Among 13 crystals of space group R-3m, we want one whose linear thermal expansion coefficient at 300 K comes to 16.90 ×10⁻⁶/K, within 0.50 ×10⁻⁶/K. The calculations use PET-OMAD-S in UPET, one candidate at a time. Here is the Debye temperature for each candidate, as found in earlier calculations:

| candidate | elastic Debye temperature (K) |
|---|---|
| Ba2CuBrO2 | 185.9 |
| KYSe2 | 261.3 |
| Bi4Te3 | 138.8 |
| Y2ScGaN4 | 504.2 |
| PbSnS2 | 226.1 |
| ZrTiN2 | 684.9 |
| GaSb | 222.7 |
| Y2MgB6 | 796.7 |
| GaInN2 | 498.7 |
| Zr2VB6 | 918.2 |
| ZnGeN2 | 591.7 |
| Nb2VB6 | 885.8 |
| Ti2VB6 | 1161.4 |

Earlier results tell us something useful about crystals of space group R-3m: when the Debye temperature is higher, the linear thermal expansion coefficient at 300 K is mostly smaller. This guides which candidate we pick.

First we calculate ZnGeN2 and get a linear thermal expansion coefficient at 300 K of 11.10 ×10⁻⁶/K.

The value is below the target. We move to a lower Debye temperature and pick KYSe2, with 261.3 K, which gives 17.06 ×10⁻⁶/K.

We have found our crystal, so the search is finished.